At which strain along [1-100] under uniaxial stress does the density of Ge5Sn3 (P3m1) come to 5.235 g/cm³, within 0.004 g/cm³? Calculations with PBE in GPAW give the answer. Results can be looked up for the settings -1, 0, +1 and +2 %, but not for any intermediate setting.

Starting at 0 %, we obtain 5.261 g/cm³.

Given that the value is too high and that stretching a crystal usually lowers its density, the appropriate next setting is +1 %. It yields 5.232 g/cm³. With this result the target of 5.235 g/cm³ is met, and the search ends.